## A beginner's guide to choosing among crystals of space group C222 by formation energy

The task is to pick, from 11 crystals of space group C222, the one whose formation energy is -2.25 eV/atom within 0.09 eV/atom. We work through the candidates one by one, using MACE-MPA-0 in MACE 0.3.16. The following table collects the mean nearest-neighbour distance of each candidate from earlier calculations.

```
candidate,mean nearest-neighbour distance (Å)
Ta2WSi6,2.561
HfTa2Si6,2.594
CuSn8Sb,2.835
ScHfV2Al4Sb4,2.814
Hf2SnO6,1.945
Nb2Al5Ga,2.671
HfSn3O8,2.067
Ti2TaCo6,2.467
SrLa3Si8,2.632
AuPdBi8,2.967
Al4Ni2W3,2.553
```

Among crystals of space group C222, earlier results show that the formation energy is mostly higher when the mean nearest-neighbour distance is larger. This guides our choice of candidate. We start with CuSn8Sb. The calculation gives 0.06 eV/atom. Too high. The next candidate should have a smaller mean nearest-neighbour distance, so we take HfSn3O8, at 2.067 Å, and get -2.23 eV/atom. This lies within the tolerance, so the search ends with this crystal.